**Which strain along [110] under uniaxial stress gives TaMnAlCo (F-43m) the density we want**

What strain along [110] under uniaxial stress puts the density of TaMnAlCo (F-43m) at 10.07 g/cm³? Within 0.01 g/cm³ is good enough. We try settings one by one with PBE in GPAW. The choices are -0.75, 0, +0.75 and +1.5 %. Those are the only settings we can run.

At 0 %, the result is 10.15 g/cm³. That's our starting point. The last value was too high. We know stretching a crystal usually lowers its density. That tells us the side to search. +0.75 % is next, and it gives 10.11 g/cm³. Draw a straight line through the last two runs. It hits the target at about +1.50 %. The nearest setting we can use is +1.5 %. There we get 10.07 g/cm³. That is within the tolerance. We stop here.